Using VASP 6.6.1 and PBEsol, a series of runs was performed on Li4BrCl3 (C2/m) to locate the biaxial strain in the (010) plane at which its minimum direct gap equals 5.476 eV within 0.030 eV. Calculations are available only at -2.4, -1.2, 0, +1.2 and +2.4 %.

At +2.4 %, the initial calculation yields 5.159 eV. With the first run at the outermost setting and its value too low, only settings on the opposite side are left to consider. The next run, at 0 %, gives 5.497 eV. This result is close enough to the target, within the stated tolerance, and the search ends at this point.